Pressure as a means to set the band gap of AsCl5 (C2/m)

Using VASP with HSE06+D3, we search for the pressure that brings the band gap of AsCl5 (C2/m) to 2.32 eV within 0.01 eV. Calculations are available only at 0, 0.5, 1, 1.5 and 2 GPa.

We begin at 0 GPa and obtain 2.30 eV.
The first run, at an extreme setting, gave a value too low, so only settings on one side remain. 0.5 GPa is next and gives 2.32 eV.
This meets the target of 2.32 eV within tolerance, ending the search after two runs.